At what share of Pb replaced by Ag does Pb (fcc) have a longitudinal speed of sound of 2.95 km/s, within 0.09 km/s? This is determined by calculation, using PET-OMAD-S in UPET 0.3.1. Calculations can only be run at the following settings: 0, 25, 75 and 100 %.

At 0 % the result is 2.08 km/s.

The first result, taken at the end of the range, falls short of the target. That leaves settings on one side only, and 75 % is tried next, giving 2.98 km/s.

The result is within tolerance of the target of 2.95 km/s, and the search closes here.